### Searching crystals of space group Cm for a target formation energy

Question: which of 10 crystals of space group Cm reaches a formation energy of -2.86 eV/atom, within 0.10 eV/atom? I answer it one calculation at a time, with MACE-MPA-0 in MACE. The mean atomic mass is known in advance for all candidates:

| candidate | mean atomic mass (u) |
|---|---|
| Ga2Cd3SnO8 | 51.7 |
| Pd3PtSi2Ge2 | 89.5 |
| Ba3SrBr4O2 | 85.1 |
| SiO2 | 20.0 |
| YSc3Si6N8O6 | 25.0 |
| Al4In2Sb3As3 | 77.3 |
| In2Cd3SiO8 | 51.6 |
| AlGa7Sb3As5 | 78.4 |
| Mg2TiSiO6 | 22.1 |
| GaIn2N3 | 56.9 |

Previous results for crystals of space group Cm link mean atomic mass and formation energy. Those with a higher mean atomic mass mostly have a higher formation energy, and I choose on that basis. First candidate: GaIn2N3. Result: -0.11 eV/atom. Too high. Moving to a lower mean atomic mass, the next choice is SiO2 (20.0 u), which yields -2.97 eV/atom. A linear estimate gives a mean atomic mass of about 21.4 u. Among the remaining candidates, Mg2TiSiO6 is closest with 22.1 u. It gives -2.87 eV/atom. That matches -2.86 eV/atom, so the search ends here.